**Exercise: searching films that contain gallium for a wanted electron affinity**

We have 11 films that contain gallium. We look for one with an electron affinity of 3.81 eV, within 0.04 eV. Each candidate is calculated separately with PBEsol, using CP2K 2026.2. The structures used here come from an earlier relaxation with PBE.

The table lists the band gap for each candidate. These values come from earlier calculations.

| candidate | crystal structure | film | band gap (eV) |
|---|---|---|---|
| Ga2InBiAs2(11-20) | P3m1 | 8.6 Å | 0.54 |
| AlGa4As5(100) | I-4 | 13.6 Å | 0.80 |
| TaGaC2(11-20) | R3m | 8.6 Å | 0.55 |
| ScAlGaN3(11-20) | P3m1 | 9.2 Å | 1.11 |
| GaAlN2(100) | Pca2_1 | 8.2 Å | 2.02 |
| Al5Ga2N7(0001) | – | 15 Å, Ga at the surface | 2.20 |
| AlGa4Sb5(11-20) | R3m | 8.8 Å | 0.56 |
| Ga3AlN4(11-20) | P3m1 | 4.8 Å | 1.31 |
| Al3GaPN3(11-20) | P3m1 | 4.9 Å | 1.33 |
| Ga3SbAsP(010) | Cm | 6.2 Å | 0.19 |
| AlGa2Sb2As(100) | Imm2 | 8.6 Å | 0.42 |

Earlier results for films that contain gallium show that those with a larger band gap mostly have a smaller electron affinity. We use this to choose the next candidate. First we calculate GaAlN2(100). This gives 3.74 eV. The value is below the target. The next candidate should have a smaller band gap. We take Ga3AlN4(11-20), whose band gap is 1.31 eV. The result is 4.29 eV. We are too high. A crystal with a larger band gap should help. Al3GaPN3(11-20) has 1.33 eV and gives 3.81 eV. This is the crystal sought. We found it after three runs.